We searched for the pressure at which Li2Te (antifluorite) had a minimum direct gap of 3.32 eV, allowing a deviation of 0.03 eV. All runs used PBEsol in Quantum ESPRESSO 7.5. We could only run calculations at 0, 1.5, 3 and 4.5 GPa, so we limited the search to these settings.

We started at 0 GPa and got 3.13 eV. We had started at one end of the range, and the result there was already too low. Because no setting lay further out on that side, the search could only continue in the other direction. The next run used 1.5 GPa and returned 3.33 eV. That was close enough, and the search ended here.